The target is an electronic permittivity of 8.623 for Al4C3 (R-3m), within 0.030, and the variable to adjust is the biaxial strain in the (11-20) plane. Each run was a calculation with PBEsol in VASP. Only a fixed set of settings was available for the calculations, namely 0, +1.5, +3 and +4.5 %, so the answer has to be one of these.

The search began with a run at 0 %, giving 8.106. The first run used the setting at one end of the available range, and the value it gave was too low. This meant that only the settings on one side of it were left to try, so the next run used +1.5 %, which gave 8.239.

The last two runs, joined by a straight line, point to about +5.8 %. At +4.5 %, the closest setting to that, the value is 8.629. The result is within the tolerance of the target, so the search finished after three runs.

The runs are set out below in the order they were done.

```
strain (%)  electronic relative permittivity
0                                      8.106
1.5                                    8.239
4.5                                    8.629
```